This search covers 13 crystals of three elements, and the aim is an elastic constant C13 of 106.2 GPa within 5.0 GPa. Candidates are calculated one by one with MACE-MPA-0+D3(BJ) in MACE. Listed below is the volume per atom of every candidate, as obtained in earlier calculations.

```
candidate         volume per atom (Å³)
GdScO3 (P3m1)                   12.653
TiSn4S10 (P-3m1)                21.465
SnSiO4 (P-3m1)                  22.085
Zn4TeSe3 (R3m)                  24.165
YAlN2 (P-4m2)                   13.886
Sn2Se3S (P3m1)                  24.959
HfSi5N8 (R-3m)                   9.116
SiGe5N8 (I-4)                   11.219
YAlN2 (P3m1)                    14.104
LuYO3 (R32)                     13.985
LaIO (P4/nmm)                   25.346
Hg3SeS2 (P3m1)                  27.251
Ga5InAs6 (P3m1)                 23.876
```

Among crystals of three elements, a larger volume per atom has mostly gone with a lower elastic constant C13 in earlier results. The choice of candidates follows this trend.

First in line is Sn2Se3S, whose elastic constant C13 is 8.6 GPa.

With the result too low, GdScO3 is chosen for its smaller volume per atom of 12.653 Å³. It yields 104.8 GPa.

With 104.8 GPa, GdScO3 meets the target of 106.2 GPa, after two runs.